The biaxial strain in the (100) plane at which the Fermi velocity of InTlSeS (P4/mmm) reaches 7.00 ×10⁵ m/s, within 0.02 ×10⁵ m/s, is sought by calculations with PBE in VASP. Calculations are available for 0, +1.2, +2.4 and +3.6 % only.

The first calculation, at 0 %, results in 7.14 ×10⁵ m/s. Since the value at the extreme setting was already too high, the search is limited to the settings on one side. +1.2 % is tried next and gives 7.00 ×10⁵ m/s. The target of 7.00 ×10⁵ m/s is met within the tolerance, and the search is stopped.